Screening crystals of four elements for a chosen band gap

We are looking among 11 crystals of four elements for one with a band gap of 1.174 eV, give or take 0.060 eV. Each candidate is calculated separately with PBE in GPAW. We used structures already relaxed with PBEsol and did not relax them again. For all candidates the mean atomic mass is known in advance:

```
candidate,mean atomic mass (u)
Ba2ZrRuO6 (Fm-3m),56
CsLaTi2Se6 (P-6m2),84
ZrZnAl2N4 (Pm),33
FeCu2MoSb2 (P4mm),87
CaZn5CdPt5 (P3m1),121
SrLiIn3P4 (P-43m),63
Mg2Zn3Cd3O8 (P3m1),44
Ga2InBN4 (Cm),40
SrTi2SnO6 (Fm-3m),40
K2TiSb2S6 (P-3),51
TiNi3PtSi (P3m1),75
```

We can use what is known for crystals of four elements. In earlier results, those with a higher mean atomic mass mostly had a smaller band gap, so that is how we pick. We start with Mg2Zn3Cd3O8: 0.371 eV. Too low, which points to a lower mean atomic mass. ZrZnAl2N4, at 33 u, gives 2.474 eV. Above the target, so a higher mean atomic mass is next: Ga2InBN4 with 40 u. Result: 1.163 eV. The search stops with this crystal, since it is the one we were looking for.